Screening crystals that contain copper by elastic constant C11

An elastic constant C11 of 152.59 GPa, within 4.00 GPa, is sought among 10 crystals that contain copper. The elastic constant C11 of each candidate is obtained separately from a PET-OMAD-S calculation in UPET.

Values of the volume per atom from earlier calculations are available for all candidates and are shown below.

| candidate | structure | volume per atom (Å³) |
|---|---|---|
| NbCu3Se4 | I-42m | 21.13 |
| AlCuAg2 | P4/mmm | 14.84 |
| Al2CuAgS4 | I-42m | 19.29 |
| NbAlCu2 | Heusler | 13.78 |
| Cu2AgSn | P-6m2 | 17.28 |
| InCuGe | half-Heusler | 19.52 |
| CuBr | wurtzite | 21.80 |
| KCu2Se2 | I4/mmm | 20.64 |
| AlCuPt2 | P4/mmm | 13.60 |
| Cu3Sn | Cu3Au type | 13.83 |

Earlier results for crystals that contain copper point to a tendency for the elastic constant C11 to be lower when the volume per atom is larger, and the search makes use of this.

The crystal InCuGe comes first, and its elastic constant C11 turns out to be 63.83 GPa. As the result is too low, the search moves to a smaller volume per atom and takes Cu3Sn (13.83 Å³), which comes out at 154.07 GPa. This meets the target of 152.59 GPa within the tolerance, so this crystal is the match, after two runs.